The question is at which strain along [11-20] under uniaxial stress the transverse strain of In4As3P (R3m) reaches -0.354 %, within 0.070 %. Calculations with r2SCAN in VASP 6.6.1 are used to answer it. No settings other than -2.4, -1.2, +1.2 and +2.4 % could be computed in this series.

The series began at +2.4 %, with a result of -0.660 %. Given that a crystal that is stretched in one direction usually shrinks across it, a value that is too low indicates on which side the next setting should lie. Accordingly, +1.2 % was chosen and gave -0.328 %. The target is thus met within the tolerance, and the search concludes.